We want to find the biaxial strain in the (110) plane at which VAlFe2 (Heusler) has a strain normal to the plane of -0.6 %, give or take 0.1 %. To get there, we run WC in SIESTA. Keep in mind that the choices are -2, -1, +1 and +2 %. We can't do a run at any other setting.

We start at +2 % and get -1.3 %.

We know that a crystal that is stretched in a plane usually gets thinner across it. With the current value too low, the sensible next step is +1 %, and that gives -0.6 %. That's within the tolerance of the target, so we can stop here.